Goal: a band gap of 4.91 eV, within 0.20 eV, among 13 crystals of space group R32. Method: rSCAN in VASP, applied to one candidate after another. Structure relaxation was done separately, with PBEsol.

The table gives the known mean atomic mass of each candidate:

| candidate | mean atomic mass (u) |
|---|---|
| TaW2N3 | 98.4 |
| TaNb2N3 | 68.1 |
| KBe2BO3F2 | 17.1 |
| ScAlO3 | 24.0 |
| Sc2ZrPbO6 | 48.4 |
| Al3GaO6 | 24.7 |
| GaIn3O6 | 51.0 |
| ZrPbBi2O6 | 81.2 |
| La2ZrPbO6 | 67.2 |
| AlInO3 | 38.0 |
| ScGaO3 | 32.5 |
| Y2ZrPbO6 | 57.2 |
| YAlO3 | 32.8 |

For crystals of space group R32, mean atomic mass and band gap tend to move in opposite directions. A higher mean atomic mass mostly means a smaller band gap. This trend steers the search.

The first candidate is TaW2N3. Its band gap comes out as 0.00 eV. Below the target, so we move to a lower mean atomic mass. Sc2ZrPbO6 (48.4 u) yields 2.76 eV. Too low. The next choice is ScAlO3, whose mean atomic mass is lower, at 24.0 u. Its result is 4.99 eV. This is the crystal we were looking for. Its result matches the target, 4.91 eV.